The Poisson's ratio of Nb6CoRh (Pm-3) is to reach 0.3144, within 0.0002, by choice of the share of Nb replaced by V. Runs use PBEsol in the unnamed plane-wave code. Runs are possible only at the following settings: 0, 16.7, 83.3 and 100 %.

The first run, at 100 %, gives 0.2874.

Run one, at the limit of the range, gave too low a value, which leaves the settings on one side. Of these, 83.3 % is next and yields 0.2970.

The change was in the right direction but insufficient, so 16.7 % is next: 0.3137.

The last step went the right way but not far enough. At 0 % the result is 0.3143.

This is within the tolerance. The search is complete after four runs.